Here I determine the pressure at which MgO (P6_3/mmc) reaches a minimum direct gap of 3.77 eV, within 0.03 eV, by calculation with PBEsol in the unnamed code. For the calculations, I am limited to 0, 4, 8, 12 and 16 GPa.

Starting at 12 GPa, I get 3.67 eV. Since the result is too low and a single run shows no direction, I add a run at 4 GPa. It yields 3.42 eV. I draw a straight line through the last two results. It meets the target near 15.2 GPa, so I run at 16 GPa, the closest setting, and get 3.78 eV. The result lies within the tolerance, and I end the search.